# Selection among crystals of space group Cmce that contain oxygen by mean nearest-neighbour distance

Among 10 crystals of space group Cmce that contain oxygen we look for a crystal whose mean nearest-neighbour distance is 2.41 Å to within 0.01 Å. Each candidate is calculated separately with MACE-MPA-0, using MACE. The mean atomic mass of each candidate is known beforehand. The values are:

| candidate | mean atomic mass (u) |
|---|---|
| LaSO | 62.3 |
| LaTeO | 94.2 |
| Ca2IrO4 | 48.1 |
| Sr2Tl2CuO6 | 67.6 |
| LaSeO | 78.0 |
| Sr2SnO4 | 51.1 |
| GeO | 44.3 |
| Ca2TaO4 | 46.4 |
| Ca2RhO4 | 35.3 |
| Ca2OsO4 | 47.8 |

Among crystals of space group Cmce that contain oxygen, earlier results show a common trend: the higher the mean atomic mass, the larger the mean nearest-neighbour distance, in most cases. This trend directs the search.

The search begins with GeO, and the result is 1.95 Å. The result is below the target. The next candidate should have a higher mean atomic mass, and LaTeO (mean atomic mass 94.2 u) gives 2.57 Å. From a linear estimate, the target corresponds to a mean atomic mass of roughly 81.3 u. We therefore calculate LaSeO, whose mean atomic mass of 78.0 u is nearest to this, and obtain 2.41 Å. In total three runs were needed, and the crystal found is LaSeO, with 2.41 Å.